Among 15 crystals that contain lead, I'm looking for one whose mean nearest-neighbour distance comes to 3.117 Å, within 0.040 Å. Method: MS2 in VASP, one candidate per run.

For reference, the mean atomic mass of each candidate, known beforehand:

| candidate | structure | mean atomic mass (u) |
|---|---|---|
| AuPb4 | Fd-3m | 205.2 |
| V3Pb | Pm-3n | 90.0 |
| Li2PbBiSb | P4mm | 110.4 |
| SrHf2PbO6 | P4/mmm | 74.8 |
| CsPbI3 | Cmcm | 144.2 |
| YPbS2 | P4/mmm | 90.1 |
| SnPbO3 | P4mm | 74.8 |
| HgPbTe2 | P4/mmm | 165.7 |
| HgPb3Te4 | Pm-3m | 166.6 |
| PbSe | rock salt | 143.1 |
| PbSb2O6 | P-31m | 60.7 |
| PbZrO3 | cubic perovskite | 69.3 |
| SnPbO3 | cubic perovskite | 74.8 |
| SiPb | zinc blende | 117.6 |
| Sc3PbC | Pm-3m | 70.8 |

For crystals that contain lead, previous results show the mean nearest-neighbour distance is mostly larger where the mean atomic mass is higher. We use this to pick the next candidate.

Candidate 1 is PbZrO3, with a mean nearest-neighbour distance of 2.244 Å.

Too low. Going to a higher mean atomic mass, I picked HgPbTe2 (165.7 u), which gives 3.113 Å.

So this crystal is the one, and no further candidates need checking.